The target is an elastic constant C12 of 10 GPa, with a tolerance of 2 GPa. We compute candidates from 9 crystals of space group Pm-3m one after the other, using PBEsol in the unnamed code. We take the mean nearest-neighbour distance of each candidate from earlier calculations and collect it in the table below.

| candidate | mean nearest-neighbour distance (Å) |
|---|---|
| WO | 2.050 |
| Ti3AlGe | 2.504 |
| La3GaO | 2.675 |
| Y3CuN | 2.537 |
| Ca3GeAs | 2.937 |
| GaHg3N | 2.537 |
| Ca3SnO | 2.585 |
| Sc3GaO | 2.329 |
| La3ScN | 2.754 |

Among crystals of space group Pm-3m, a larger mean nearest-neighbour distance has mostly gone together with a lower elastic constant C12 in earlier results, and the search makes use of this.

The first candidate is Sc3GaO, and its elastic constant C12 comes out as 59 GPa.

The result lies above the target. We move to a larger mean nearest-neighbour distance and choose Y3CuN (2.537 Å), which yields 62 GPa.

The rule of thumb fails for Y3CuN, so more than the mean nearest-neighbour distance matters here. We go on with the search. Since the result is too high, we go to a larger mean nearest-neighbour distance: La3ScN, at 2.754 Å, gives 39 GPa.

Since the result is too high, we go to a larger mean nearest-neighbour distance: Ca3GeAs, at 2.937 Å, gives 9 GPa.

This crystal is the one the search looks for, and the search ends after four runs.